### Picking out one of the crystals of three elements by its band gap

We have 13 crystals of three elements and want one whose band gap is 1.611 eV, plus or minus 0.200 eV. One candidate at a time, we calculate it with HSE06@PBE in GPAW 26.7.0. Before these calculations, the crystal structures had already been relaxed with PBEsol. The table gives the mean atomic mass for each candidate, which we have already.

```
candidate  structure  mean atomic mass (u)
CsBiF6           R-3                    57
Ga2AsP          Cmm2                    61
Al2GaP3         Imm2                    36
SrSnS3          Pnma                    61
ZnPbTe2          R3m                   132
MgNb2O6     P2_12_12                    34
K3Br2Cl        P-6m2                    52
SnSiO4         P-3m1                    35
ZnCd3Se4        P3m1                    90
Zr2SiN4        I-42d                    38
Zn3HgS4           Cm                    66
MgSiSb2       Pna2_1                    74
SnPbF4        P4/mmm                    67
```

For crystals of three elements, the mean atomic mass and the band gap have mostly moved in opposite directions in earlier results: a higher mean atomic mass, a smaller band gap. That tells us where to look next.

Let's begin with CsBiF6. Its band gap is 5.413 eV.

Too high. We go to a higher mean atomic mass and take ZnPbTe2, whose mean atomic mass is 132 u. That gives 0.744 eV.

The result is below the target, so we pick a crystal with a lower mean atomic mass, namely ZnCd3Se4 at 90 u, and get 1.504 eV.

So this crystal is the match, and the search ends after three runs.